Ge2Se6C (C222): determination of the pressure required for a specified lattice parameter a

This memo sets out a search for the pressure giving Ge2Se6C (C222) a lattice parameter a of 6.4138 Å within 0.0400 Å, using PBE calculations in the unnamed plane-wave code. Runs are limited to 0, 1.5, 3 and 4.5 GPa, and no intermediate settings are available.

Starting at 0 GPa, the value obtained is 6.5016 Å.

It is known that pressure usually shortens the lattice parameters. As the present value is too high, the next run uses 1.5 GPa, which returns 6.3116 Å. No available setting is acceptable. The results for 0 GPa and 1.5 GPa, adjacent in the range, lie either side of the target of 6.4138 Å but both outside tolerance. 0 GPa gives the nearer value, 6.5016 Å, and linear interpolation suggests about 0.7 GPa.